The task is to find the strain along the line at right angles to a shortest lattice vector under uniaxial stress that brings the mean nearest-neighbour distance of GaS (single layer) to 2.306 Å, within 0.001 Å. Each run is a PET-OMAD-S+D3(BJ) calculation in UPET. Only the settings -1.5, -0.75, 0, +0.75 and +1.5 % are open to us.

The starting point is 0 %. There the value is 2.319 Å.

So far the value is too high. We know that stretching a crystal usually moves its atoms apart. The search therefore moves to −1.5 %. The result is 2.306 Å.

This falls within the tolerance. No further runs are needed.